# Adjusting pressure to reach a chosen lattice parameter a in AlIn2N3 (Cmc2_1)

Goal: a lattice parameter a of 3.27 Å (tolerance 0.01 Å) for AlIn2N3 (Cmc2_1), by adjusting the pressure. Method: SevenNet-0 in SevenNet. In this setup, runs are possible only at 0, 5, 10 and 20 GPa.

At 5 GPa, the first result was 3.36 Å. The last value was too high. Because pressure usually shortens the lattice parameters, I chose 10 GPa for the next run, and it gave 3.33 Å. The linear estimate from the two latest runs is 20.0 GPa. Taking the nearest setting, 20 GPa, I obtained 3.27 Å. With 3.27 Å at 20 GPa, the target of 3.27 Å is met after three runs.

For reference, I collect every run from this section below, in the order they were carried out.

\begin{tabular}{lr}
\hline
pressure (GPa) & a (Å) \\
\hline
5 & 3.36 \\
10 & 3.33 \\
20 & 3.27 \\
\hline
\end{tabular}